### Tuning the mean nearest-neighbour distance of HfTeS (single layer) through the biaxial strain in its plane

The aim of this part of the work was to locate the biaxial strain in its plane for which the mean nearest-neighbour distance of HfTeS (single layer) equals 2.679 Å within a tolerance of 0.001 Å. The calculations were carried out with PET-MAD-S 1.6+D3(BJ) in UPET. Since runs are possible only at 0, +0.75, +1.5 and +2.25 %, the answer is restricted to these values.

The first calculation, at 0 %, gives 2.666 Å. It is known that stretching a crystal usually moves its atoms apart. As the current result was too low, this pointed to +0.75 % as the next setting, and the run there gave 2.673 Å. The straight line defined by the last two results crosses the target at approximately +1.39 %, so the next run was made at +1.5 %, the nearest available setting. It yields 2.679 Å. The result is thus within the tolerance, and the search concluded after three runs in total.